The aim was to find, among 10 crystals that contain bismuth, one whose band gap is 3.68 eV to within 0.10 eV, calculating candidates one after another with HSEsol in VASP 6.6.1. Before the calculations, the structures were relaxed with a different method, r2SCAN. Below, each candidate is shown with its known mean atomic mass.

```
candidate	mean atomic mass (u)
Ba2ScBiO6 (Fm-3m)	62.5
Ca3BiN (Pm-3m)	68.6
ZrTiFe2Pb2Bi2O12 (C2)	63.8
AlGaBi2 (I-42d)	128.7
Al2InBiAs2 (P3m1)	87.9
BiVO4 (I4_1/amd)	54.0
AlGaInBiSb4 (Ama2)	113.4
NaTi2BiO6 (R3)	42.4
Sr3BiN (Pm-3m)	97.2
Au2Bi (cubic Laves)	201.0
```

The choice is guided by earlier results for crystals that contain bismuth, in which a higher mean atomic mass mostly came with a smaller band gap.

A first calculation for ZrTiFe2Pb2Bi2O12 yields a band gap of 2.49 eV.

The value is below the target, and the next candidate therefore has a lower mean atomic mass. For NaTi2BiO6, with 42.4 u, the result is 3.89 eV.

The last two results, taken on a straight line, call for a mean atomic mass near 45.6 u, and the best match remaining, BiVO4 with 54.0 u, gives 3.68 eV.

That is close enough to the target, 3.68 eV, and the search ends with this crystal after three runs.